Calculations with revTPSS in VASP are used to determine the pressure at which the Fermi velocity of Si2GeC (P3m1) equals 6.1 ×10⁵ m/s, within 0.1 ×10⁵ m/s. Prior to these calculations, each crystal structure was relaxed with PBEsol. Only a limited set of settings is available for the calculations, namely 0, 2, 4 and 6 GPa.

A first run is made at 0 GPa, and a value of 5.8 ×10⁵ m/s is obtained. The first run was made at the extreme setting, and the value obtained is too low. Only settings on one side remain, so 4 GPa is taken next. It gives 6.5 ×10⁵ m/s. A straight line through the last two runs reaches the target at about 1.7 GPa. The nearest available setting is 2 GPa, which gives 6.1 ×10⁵ m/s. The result agrees with the target within the tolerance, so the search is stopped after three runs.